Using GFN1-xTB in tblite, we calculate the mean nearest-neighbour distance of 12 crystals that contain gallium one by one until one reaches 1.67 Å, within 0.03 Å.

The following table gives the known mean atomic mass of every candidate.

```
candidate           mean atomic mass (u)
Al3Ga4InAs8 (P3m1)                    67
Ga3InAs4 (Amm2)                       78
GaAs (R-3m)                           72
AlGa6Sb2As5 (Cm)                      76
GaIn2AsP2 (I-4m2)                     73
Al5Ga3SbP7 (Cm)                       43
GaB5As2N4 (P3m1)                      27
Al3GaAs3P (R3m)                       51
Ga7As5P2 (R3m)                        66
GaB5PN5 (Cm)                          19
Ga3InAs2P2 (Pm)                       67
GaB5AsN5 (P3m1)                       22
```

To choose among the candidates, we use what earlier results for crystals that contain gallium show: a higher mean atomic mass mostly comes with a larger mean nearest-neighbour distance. For AlGa6Sb2As5, the first candidate, the calculated mean nearest-neighbour distance is 2.50 Å. Since the result lies above the target, we turn to a crystal with a lower mean atomic mass. This is GaB5As2N4, at 27 u, and it gives 1.77 Å. A linear estimate from the last two results places the target near a mean atomic mass of 20 u. The closest remaining candidate is GaB5PN5, at 19 u. It gives 1.53 Å. A straight line through the last two results puts the target at a mean atomic mass of about 24 u. Of the candidates left, GaB5AsN5 comes nearest (22 u), and it gives 1.66 Å. The search ends with this crystal, after four runs.